This search goes through 15 crystals of space group P3m1 that contain sulfur until one reaches an effective electron mass of 0.80 mₑ within 0.03 mₑ. Calculations use r2SCAN in VASP 6.6.1, one candidate at a time.

Previous calculations provide the minimum direct gap of every candidate, as listed below.

| candidate | minimum direct gap (eV) |
|---|---|
| MgCdHgS3 | 1.14 |
| BaHfS3 | 1.90 |
| HgPb3S4 | 1.14 |
| MgCd2SnS4 | 1.54 |
| Mg4Te2SeS | 2.32 |
| Mg3HgS4 | 1.70 |
| CaHfS3 | 1.63 |
| Cd6Te3Se2S | 0.52 |
| Zn6Te3Se2S | 0.88 |
| Zn2CdHg3S6 | 0.60 |
| Zn2Cd4Se3S3 | 1.23 |
| SrHfS3 | 1.78 |
| CsLiSO | 1.27 |
| Mg3Zn3Te5S | 1.87 |
| BeCd2SeS2 | 1.41 |

The choice of candidate follows a trend seen in earlier results for crystals of space group P3m1 that contain sulfur: a larger minimum direct gap mostly comes with a larger effective electron mass.

First, CaHfS3 is calculated, giving an effective electron mass of 0.95 mₑ. That is too high, so a crystal with a smaller minimum direct gap comes next: MgCd2SnS4, with a minimum direct gap of 1.54 eV. It gives 0.80 mₑ. This crystal matches the target of 0.80 mₑ, and the search ends after two runs.